Which thickness of a film with (110) faces gives InAs (zinc blende) a band gap of 1.045 eV, within 0.060 eV? Calculations with HSE06 in VASP will tell us. One thing to keep in mind is that the structures were relaxed beforehand with a different method, r2SCAN. Before guessing, remember that the setting can only be 4.3, 8.6, 12.9 and 17.2 Å, because those are the runs we are able to do.

Our first run is at 4.3 Å, and it returns 2.239 eV. Look at where we started: an end of the range, and the value was already too high. Only one direction is left, so we go to 8.6 Å, which gives 1.494 eV. Right direction, but not far enough yet. Next is 12.9 Å, further along, with 1.200 eV. Since the step was in the right direction but too small, 17.2 Å is next, and it gives 1.031 eV. So 17.2 Å is our answer, with 1.031 eV, found in four runs.